Which biaxial strain in the (010) plane gives ZnHgS2 (Cm) the strain normal to the plane we want?

Calculations with SevenNet-l3i5, run in SevenNet, are used here to find the biaxial strain in the (010) plane that brings the strain normal to the plane of ZnHgS2 (Cm) to -1.36 % within 0.20 %. Runs are possible at -1.5, -0.75, +0.75 and +1.5 %, and at no other settings.

The search opens at -1.5 %, with a result of 1.65 %. The result so far is too high, and physics points the way: a crystal that is stretched in a plane usually gets thinner across it. Moving accordingly to -0.75 % gives 0.81 %.

By a linear estimate from the last two runs, the target lies near +1.19 %. The run at +1.5 %, the nearest setting available, gives -1.48 %. That meets the target within the tolerance, so no further runs are needed.